The task is to find the pressure at which the minimum direct gap of CdSe (wurtzite) reaches 0.68 eV, within 0.01 eV. We answer it with PBEsol calculations in PySCF. The geometries were taken from an earlier relaxation with LDA, a method different from the one used here. Here the available settings are 0, 2, 4 and 6 GPa, and results exist for no others.

A first calculation at 0 GPa yields 0.58 eV. We started at one end of the available settings, and the value there is too low. Only the settings on the opposite side can help, so the next run uses 4 GPa and yields 0.70 eV.

The target falls between what 0 GPa and 4 GPa gave, so 2 GPa comes next and gives 0.65 eV. Although 0.68 eV falls between the results for the neighbouring settings 2 GPa and 4 GPa, neither of them comes within the tolerance, so the search ends without a match. Of the two, 4 GPa comes closest with 0.70 eV, and interpolating linearly between them puts the target near 3.2 GPa.